Setting the density of TaNb4N5 (Amm2) by variation of share of N replaced by C

The aim is to find the share of N replaced by C that brings the density of TaNb4N5 (Amm2) to 9.055 g/cm³, within a tolerance of 0.040 g/cm³. The calculations are carried out with PET-MAD-S 1.6 in UPET. It should be recorded that runs were possible at 0, 40, 60, 80 and 100 % and at no other settings.

At 100 %, the result was 8.733 g/cm³.

Since the first run already sat at the end of the range and fell short of the target, the only settings left to test are on the opposite side. Setting 60 % was taken next and gave 9.040 g/cm³.

The target is thus met within the tolerance, and the search concludes.